An effective hole mass of 1.20 mₑ, within 0.04 mₑ, is the target of this search among 11 crystals of three elements. For each candidate, the effective hole mass is obtained from a separate PBE+D3(BJ) calculation in GPAW. The band gap of each candidate, known from earlier calculations, is listed below.

\begin{tabular}{lrr}
\hline
candidate & structure & band gap (eV) \\
\hline
LuAlO3 & P6\_3/mmc & 3.47 \\
GaAgCl4 & C2/m & 1.88 \\
GaAgBr4 & C2/m & 1.00 \\
BiSbI6 & P312 & 1.86 \\
Al3As2P & P3m1 & 1.36 \\
CaCdF4 & P4/nmm & 2.37 \\
LuScCl6 & R3 & 3.86 \\
ZrTiI8 & P2 & 1.02 \\
ZrTiI8 & C2 & 1.01 \\
Bi2Te2Se & R3m & 0.35 \\
Sn3Se2S4 & P-1 & 0.87 \\
\hline
\end{tabular}

Candidates are selected using a trend found in earlier results for crystals of three elements: those with a larger band gap mostly have a larger effective hole mass.

The first candidate is Al3As2P, for which an effective hole mass of 0.28 mₑ is obtained. The last result falls short of the target. A candidate with a larger band gap is therefore calculated: LuAlO3 (3.47 eV), which yields 1.20 mₑ. This crystal is therefore accepted as the one looked for, and the search is concluded.